### Screening crystals that contain gold for a target formation energy

This search looks for a formation energy of -0.397 eV/atom, within 0.020 eV/atom, among 11 crystals that contain gold. Each candidate is calculated in turn, using PBE+D3 in CP2K 2026.2. For each candidate, the volume per atom is known from earlier calculations. The table shows these values.

<table>
<tr><th>candidate</th><th>structure</th><th>volume per atom (Å³)</th></tr>
<tr><td>Li7Au2N3</td><td>R-3m</td><td>11.444</td></tr>
<tr><td>CuAuSn2</td><td>Pnnm</td><td>21.047</td></tr>
<tr><td>GaAuTeSe</td><td>P-6m2</td><td>28.618</td></tr>
<tr><td>AuSbSeS</td><td>R3m</td><td>28.364</td></tr>
<tr><td>In2AuSb3</td><td>Imm2</td><td>33.356</td></tr>
<tr><td>Ga2Au</td><td>antifluorite</td><td>18.990</td></tr>
<tr><td>AlAuCl4</td><td>R-3m</td><td>22.032</td></tr>
<tr><td>BaAu2O4</td><td>I4_1/a</td><td>15.985</td></tr>
<tr><td>GaAuTe2</td><td>R-3m</td><td>24.353</td></tr>
<tr><td>Ag2AuCl3</td><td>P-3m1</td><td>21.143</td></tr>
<tr><td>InAu</td><td>CsCl type</td><td>20.744</td></tr>
</table>

Among crystals that contain gold, a larger volume per atom mostly goes with a higher formation energy. Earlier results show this, and the search uses it.

1. Candidate 1 is AuSbSeS, with a result of -0.050 eV/atom.
2. Above the target, so we move to a smaller volume per atom. AlAuCl4 has 22.032 Å³ and gives -0.557 eV/atom.
3. A straight line through the last two results puts the target at a volume per atom of about 24.030 Å³. Among those left, GaAuTe2 comes nearest (24.353 Å³). It gives -0.147 eV/atom.

The search ends without a match. Based on the results so far and the search rule, the wanted crystal should have a volume per atom between 22.032 Å³ and 24.353 Å³. No untried candidate has a volume per atom in that range. The closest result was for AlAuCl4, with -0.557 eV/atom.